Which of the crystals of space group P-6 has the wanted Debye temperature

Among 10 crystals of space group P-6, we look for one with a Debye temperature of 287.1 K, within 10.0 K. Each candidate is calculated in turn with PET-MAD-S 1.6 in UPET.

Earlier calculations give the volume per atom of each candidate:

```
candidate,volume per atom (Å³)
TaNbVN3,10.75
Hf3Rh3Si2Ge,15.74
Hf3Rh3SiGe2,16.06
Pd6Si2Ge,14.42
GaPt6SiGe,15.09
Ca3Ag3BiP2,21.99
Ca3Ag3AsP2,20.41
Ta2NbN3,11.50
Ta2NbV3N6,10.51
Ca3Ag3SbP2,21.54
```

Within crystals of space group P-6, earlier results link a larger volume per atom to a lower Debye temperature in most cases. This points the search to the next candidate.

Starting with Hf3Rh3SiGe2, we obtain a Debye temperature of 349.4 K. Since the value exceeds the target, Ca3Ag3AsP2 follows, with a larger volume per atom of 20.41 Å³. It yields 337.5 K. Too high. The next candidate should have a larger volume per atom, so we take Ca3Ag3SbP2 (21.54 Å³). Its result is 311.0 K. The last value is too high. A larger volume per atom points to Ca3Ag3BiP2, at 21.99 Å³, which gives 283.3 K. Its value matches the target of 287.1 K within the tolerance, so this is the crystal the search looked for.